At which biaxial strain in the (001) plane does MoSiGe (I4mm) reach a strain normal to the plane of −0.384 %, within 0.060 %? We answer this with PET-MAD-S 1.6 calculations in UPET. Any run has to use one of -2, -1, +1 and +2 %.

We start at −2 % and obtain 1.036 %.

The value so far is too high. Since a crystal that is stretched in a plane usually gets thinner across it, the next run uses −1 %, which gives 0.427 %.

The linear estimate from the last two runs is about +0.3 %. At +1 %, the nearest setting available, the result is −0.283 %.

The step went the right way but not far enough, so we go on to +2 %. It gives −0.424 %.

That is close enough to the target of −0.384 %, and the search stops here.